Which of 16 point defects in crystals that contain tantalum has a change in volume per atom of 1.767 %, within 0.200 %? We calculate the change in volume per atom with PBE+D3(BJ) in VASP, one candidate at a time. The following table collects the distance to the site's neighbours of the candidates, as obtained in earlier calculations.

```
candidate   crystal structure                                            defect  mean distance to neighbours (Å)
TaNbTe2Se2              P-6m2                        Al-doped, cell of 24 atoms                             2.63
Ta2W2TeSe7                 Cm                         I-doped, cell of 24 atoms                             2.77
TaSbSe2S2               P-6m2                                           12.5% I                             3.13
TaS2                 P6_3/mmc                        Bi-doped, cell of 24 atoms                             3.01
TaMoSe2S2               P-6m2                                            25% Sb                             2.75
TaSnSe4                 P-3m1                        Al-doped, cell of 24 atoms                             2.55
TaMo3Se3S5                 Pm                                            10% Cl                             2.49
TaNbS4                  P-6m2                        As-doped, cell of 24 atoms                             2.61
Ta2CS2                   R-3m                        Bi-doped, cell of 35 atoms                             2.99
TaMo3Te2S6              P-6m2                        Bi-doped, cell of 36 atoms                             2.91
TaVSe4                  P-6m2  25% Sb, −0.8% biaxial strain in the (0001) plane                             2.83
TaMoSe3S                 P3m1  16.7% Cl, +1% biaxial strain in the (0001) plane                             2.55
TaInSe2S2                  Pm                        Cd-doped, cell of 24 atoms                             2.69
TaMoTe2S2               P-6m2                        Nb-doped, cell of 24 atoms                             2.80
TaMoSeS3                 P3m1                        Re-doped, cell of 24 atoms                             2.40
TaW3Se4S4                P3m1                        Nb-doped, cell of 36 atoms                             2.51
```

The choice is guided by earlier results for point defects in crystals that contain tantalum, in which a larger distance to the site's neighbours mostly goes with a larger change in volume per atom.

We start with TaMo3Se3S5 with 10% Cl, which gives 0.121 %.

The result lies below the target, so we pick Al-doped TaNbTe2Se2, whose distance to the site's neighbours of 2.63 Å is larger. Its result is 0.722 %.

This is too low, so we move to a crystal with a larger distance to the site's neighbours: I-doped Ta2W2TeSe7, with 2.77 Å. It gives 1.834 %.

I-doped Ta2W2TeSe7 meets the target with 1.834 %, after three runs.